### VAlC2 (R3m): finding the thickness of a film with (11-20) faces that gives a target ionisation energy

At which thickness of a film with (11-20) faces does the ionisation energy of VAlC2 (R3m) come to 4.536 eV, within 0.030 eV? This is determined here by calculations with PBEsol, carried out in VASP 6.6.1. Runs can be performed at 4.9, 6.5, 8.1 and 9.8 Å, and at no settings in between.

The first run, at 6.5 Å, gives 4.452 eV.

As the result is too low and the direction of change is not yet known, we try 8.1 Å next and obtain 4.547 eV. Since this falls within the tolerance, the search is finished.